Identifying, among crystals that contain carbon, a crystal with a specified longitudinal speed of sound

The search covers 12 crystals that contain carbon, of which one with a longitudinal speed of sound of 8.38 km/s, to within 0.20 km/s, is required. Each candidate is calculated individually with PET-OMAD-S in UPET 0.3.1. For each candidate, the mean atomic mass is already available and is listed below.

| candidate | structure | mean atomic mass (u) |
|---|---|---|
| Ti2VCN2 | Imm2 | 31.12 |
| TiC | rock salt | 29.94 |
| Si7C3 | Imm2 | 23.26 |
| Nb5Al2C3 | R-3m | 55.45 |
| Ta2C3 | Pnma | 79.59 |
| NbC | rock salt | 52.46 |
| NbWC | P3m1 | 96.25 |
| Zr3TaC4 | Pm-3m | 62.83 |
| TiSiC2 | R3m | 24.99 |
| In2CS | P3m1 | 68.43 |
| HfNbWC3 | P3m1 | 81.88 |
| VW2CN2 | Amm2 | 76.44 |

For crystals that contain carbon, earlier results suggest that a higher mean atomic mass usually accompanies a lower longitudinal speed of sound, and the candidates are chosen with this in mind. For Zr3TaC4, the first candidate, the calculation yields 7.23 km/s. Being too low, this value points to a crystal with a lower mean atomic mass. NbC, with 52.46 u, is calculated next and gives 7.49 km/s. This result is too low, so a crystal with a lower mean atomic mass is taken next: Ti2VCN2, with a mean atomic mass of 31.12 u. It gives 9.38 km/s. The search concluded without a result after three runs. Taken together with the guiding criterion, the computed values indicate a mean atomic mass between 31.12 u and 52.46 u for the sought crystal, but no untried candidate lies within that range. Of the crystals studied, NbC came nearest, with 7.49 km/s.